## Search among crystals that contain thorium for a given elastic constant C44

Goal: an elastic constant C44 of 45 GPa, within 1 GPa, among 10 crystals that contain thorium. One candidate per run, calculated with SevenNet-l3i5 in SevenNet 0.13.0.

Earlier calculations give the mean nearest-neighbour distance of each candidate:

```
candidate,structure,mean nearest-neighbour distance (Å)
ThPtSn,half-Heusler,2.9542
ThSO,P4/nmm,2.5996
Th3Pb2,P4/mbm,3.2733
ThPdSn,half-Heusler,2.9466
Th5Sn3,P6_3/mcm,3.2256
ThTeO,P4/nmm,2.7227
ThPt2Si2,Fmmm,2.6001
ThSeO,P4/nmm,2.6532
ThNiSn,half-Heusler,2.8451
ThAsTe,P4/nmm,3.1206
```

In earlier results on crystals that contain thorium, mean nearest-neighbour distances and elastic constants C44 mostly move in opposite directions, a larger mean nearest-neighbour distance going with a lower elastic constant C44. The search relies on this.

The first candidate is Th5Sn3, with an elastic constant C44 of 13 GPa. Too low. A candidate with a smaller mean nearest-neighbour distance is next, ThTeO (2.7227 Å), which gives 43 GPa. A straight line through the last two results puts the target at a mean nearest-neighbour distance of about 2.6892 Å. Of the remaining candidates, ThSeO comes nearest (2.6532 Å) and gives 45 GPa. The search stops here, since this crystal matches 45 GPa.